**A crystal with the wanted minimum direct gap among sheets that contain antimony**

We look for a crystal among 8 sheets that contain antimony with a minimum direct gap of 1.17 eV, to within 0.01 eV. Each run covers one candidate, with rSCAN in VASP. Earlier calculations have already provided the mean nearest-neighbour distance of every candidate:

| candidate | mean nearest-neighbour distance (Å) |
|---|---|
| BiSbSe3 | 2.86 |
| BiSb3Te3Se3 | 2.89 |
| InSbTe2S | 2.85 |
| AlSb | 2.55 |
| GeSb2Te3Se | 2.94 |
| CdBiSbTe4 | 3.03 |
| InSbTe2Se | 2.90 |
| BiSbTe3 | 3.07 |

In earlier results for sheets that contain antimony, the minimum direct gap is mostly smaller where the mean nearest-neighbour distance is larger. This is used to pick candidates.

1. The first calculation, for BiSb3Te3Se3, gives 1.07 eV.
2. The value falls short, so we choose a smaller mean nearest-neighbour distance. InSbTe2S, with 2.85 Å, gives 1.17 eV.

That matches the target of 1.17 eV, so this crystal is the one sought. The search ends after two runs.